Crystals of space group Pm-3m: a search by Debye temperature

Which of these 13 crystals of space group Pm-3m has a Debye temperature of 251.7 K, within 20.0 K? We calculate the Debye temperature for one candidate at a time, using MACE-MPA-0 in MACE. Each candidate's mean nearest-neighbour distance is known from earlier calculations, as shown in this table:

| candidate | mean nearest-neighbour distance (Å) |
|---|---|
| Ti3SnC | 2.28 |
| TaNb3C4 | 2.25 |
| Li4IBr3 | 2.84 |
| Ni3PbC | 2.14 |
| Te | 3.20 |
| Sc3GaN | 2.37 |
| SrB6 | 1.89 |
| BaB6 | 1.94 |
| Hf3NbC4 | 2.31 |
| Ca3SnO | 2.64 |
| CaB6 | 1.85 |
| Sc3InO | 2.42 |
| Al3InSe4 | 2.80 |

We can use a trend seen in earlier results for crystals of space group Pm-3m. Those with a larger mean nearest-neighbour distance mostly have a lower Debye temperature, which tells us where to look.

For Hf3NbC4, the first one we try, the Debye temperature is 602.9 K.

That is too high, so next we try a crystal with a larger mean nearest-neighbour distance: Li4IBr3, whose mean nearest-neighbour distance is 2.84 Å. It gives 227.7 K.

If we draw a straight line through the last two results, the target falls at a mean nearest-neighbour distance of about 2.81 Å. The closest remaining candidate is Al3InSe4 (2.80 Å), which gives 256.1 K.

With 256.1 K for Al3InSe4, we have reached the target of 251.7 K, after three runs.